The task is to find, among 10 crystals of space group P-4m2, a crystal whose maximum atomic spin moment is 0.708 μB, to within 0.100 μB. Each candidate is calculated in turn with LDA in Quantum ESPRESSO. The crystal structures were relaxed beforehand with PBEsol, a different method from the one used for these values.

The table below lists the density of states near the Fermi level of each candidate, taken from earlier calculations.

```
candidate	DOS within 0.2 eV of the Fermi level (states/eV per atom)
La2MnFeSi2	1.155
Mn4Co2SiGe	0.806
Li2VSe2	0.520
KVCuN2	0.483
Nb2Co3Pt3	0.624
VGe2Sn	0.795
La2CoCuSb4	0.719
Fe3Pd3Pt2	0.976
RbVCuN2	0.504
Sc2MnFeSi2	0.989
```

For crystals of space group P-4m2, a higher density of states near the Fermi level has mostly gone together with a larger maximum atomic spin moment in earlier results. We use this to decide which candidate to try.

1. Our first choice is Sc2MnFeSi2, and its maximum atomic spin moment turns out to be 1.778 μB.
2. This is too high, so a crystal with a lower density of states near the Fermi level comes next: VGe2Sn, with 0.795 states/eV per atom. It gives 0.737 μB.

This crystal therefore meets the target, and the search stops after two runs.